For In2CuSn2 (C2/c), the biaxial strain in the (100) plane is sought at which the mean nearest-neighbour distance equals 2.7384 Å, with a tolerance of 0.0020 Å. The values are obtained from calculations with PBEsol in SIESTA 5.4.2. The set of permitted settings comprises -1, -0.5, 0, +0.5 and +1 % and nothing beyond these.

An initial calculation at 0 % yields 2.7306 Å.
It is known that stretching a crystal usually moves its atoms apart. As the value at this stage is too low, the search proceeds to +1 %, which gives 2.7453 Å.
A straight line fitted to the last two values meets the target at approximately +0.53 %. The run at +0.5 %, the setting closest to this estimate, returns 2.7384 Å.
The result is therefore close enough to the target of 2.7384 Å, and the search ends after three runs.

The table that follows lists each run in the order in which it was made.

```
strain (%)  mean nearest-neighbour distance (Å)
0                                        2.7306
1                                        2.7453
0.5                                      2.7384
```